Using MACE-MPA-0+D3(BJ) in MACE, we look for the biaxial strain in the (10-10) plane at which ZnHgSeS (P3m1) has a density of 6.648 g/cm³, give or take 0.020 g/cm³. We can only run the calculation at -4.5, -3, -1.5 and 0 %.

The first run, at -4.5 %, gives 6.691 g/cm³.

So far the result is too high. We know that stretching a crystal usually lowers its density, and that points the search toward -1.5 %. The run with -1.5 % gave 6.517 g/cm³.

The runs at -4.5 % and -1.5 % fall on either side of the target, so we go to -3 % in between and obtain 6.602 g/cm³.

The target of 6.648 g/cm³ lies between the results for -4.5 % and -3 %, which are neighbouring settings, but neither is within the tolerance. The closer one is -4.5 %, with 6.691 g/cm³. A straight line between the two results reaches the target at about -3.8 %.